### The hunt through crystals of space group Pm for a given shear modulus

Which of 11 crystals of space group Pm has a shear modulus of 25.64 GPa, within 3.00 GPa? To find out, the shear modulus is calculated with PET-OMat-S in UPET 0.3.1, one candidate at a time.

Earlier calculations supply one number per candidate, the formation energy:

```
candidate     formation energy (eV/atom)
Al3GaP2N2                          -0.71
ZrTi2NbSi4                         -0.76
Zn2Cd2Te2SeS                       -0.53
Co3PtSi4                           -0.56
GaIn5P6                            -0.25
Zn6Cd2TeSeS6                       -0.68
Ag3Au2PdSn2                        -0.14
SbAs3                               0.02
Ta2Nb2V2C5N                        -0.21
Ti3CoNi4Si4                        -0.71
Zr2Hf4C5N                          -1.16
```

Among crystals of space group Pm, a higher formation energy has mostly gone with a lower shear modulus in earlier results, and the search uses this to pick candidates. For GaIn5P6, the first candidate, the result is 32.59 GPa. Since the result is too high, the search turns to Ta2Nb2V2C5N, whose formation energy is higher at -0.21 eV/atom. Its result is 104.01 GPa. The value for Ta2Nb2V2C5N moves the wrong way, showing that more than formation energy matters. The search carries on. Since the result is too high, the search turns to SbAs3, whose formation energy is higher at 0.02 eV/atom. Its result is 27.60 GPa. This is the crystal the search was looking for, found after three runs.